For InSb (wurtzite), the strain along [11-20] under uniaxial stress is sought at which the density equals 5.306 g/cm³ to within 0.006 g/cm³. The density is calculated with PBE using VASP. No settings other than 0, +1.2, +2.4 and +3.6 % could be computed in this series.

The initial run at 0 % returned 5.378 g/cm³. Given that stretching a crystal usually lowers its density, a value that is too high indicates on which side the next setting should lie. Accordingly, +2.4 % was chosen and gave 5.319 g/cm³. The change was in the right direction but insufficient, so the setting was moved further, to +3.6 %. It gave 5.291 g/cm³. No available setting gives a result within the tolerance. The two settings on either side of the target of 5.306 g/cm³ are +2.4 % and +3.6 %, and the closer of them is +2.4 %, which gave 5.319 g/cm³. Linear interpolation between their results indicates a setting of about +3.0 %.